Finding a target ionisation energy among films that contain calcium

The task: among 10 films that contain calcium, find a crystal with an ionisation energy of 4.774 eV, within 0.200 eV. Quantum ESPRESSO with PBE calculates one candidate after another. The following table collects the band gap of the candidates, as earlier calculations give it.

| candidate | crystal structure | film | band gap (eV) |
|---|---|---|---|
| BaCa2F6(010) | Immm | 8.7 Å | 5.1 |
| CaV2O6(110) | C2/m | 3.5 Å | 2.6 |
| CaZrSb2(11-20) | R-3m | 4.2 Å | 0.9 |
| CaZrO3(100) | Pnma | 11.6 Å | 3.9 |
| Ca2NCl(11-20) | P-3m1 | 7.2 Å | 0.9 |
| CaMg2Bi2(11-20) | – | 10 Å, Bi at the surface | 0.6 |
| CaCdF4(101) | P4/mmm | 6.4 Å | 4.2 |
| CaMgSn2O6(0001) | – | 10 Å, Ca at the surface | 2.6 |
| SrCa2F6(110) | – | 10 Å, F at the surface | 6.5 |
| Ca2TeSe(11-20) | R-3m | 4.4 Å | 2.4 |

The choice follows a trend from earlier results for films that contain calcium: those with a larger band gap mostly have a higher ionisation energy.

We begin with CaZrSb2(11-20) and obtain 4.571 eV.

The result lies below the target. We therefore turn to Ca2TeSe(11-20), whose band gap of 2.4 eV is larger, and obtain 4.908 eV.

So the search ends here, with the crystal it looks for.